Finding the pressure at which In2Si2O7 (C2/m) has the required lattice parameter c

The aim is to find the pressure at which the lattice parameter c of In2Si2O7 (C2/m) comes to 4.7559 Å, within 0.0050 Å, using PET-OMat-S calculations in UPET. Calculations can be carried out only at the following settings: 0, 3, 6 and 12 GPa.

A first run at 3 GPa yields 4.7237 Å. At this stage the value is too low. Given that pressure usually shortens the lattice parameters, 0 GPa is the setting to try next, and it gives 4.7550 Å. That result lies within the tolerance, so the search stops here after two runs.